The question is at which pressure the lattice parameter a of WMoN2 (P-3m1) reaches 2.8127 Å, within 0.0020 Å. Calculations with PBE in Quantum ESPRESSO 7.5 answer it. Calculations are available only at 0, 4, 8 and 16 GPa, so the answer must be chosen from these settings.

In the first run, at 8 GPa, the value obtained is 2.8321 Å.

It is known that pressure usually shortens the lattice parameters. The present value is too high, so the search moves to 16 GPa and obtains 2.8119 Å.

The result is within the tolerance, which ends the search after two runs.

Interpolation between the runs puts the exact value of 2.8127 Å at about 15.68 GPa.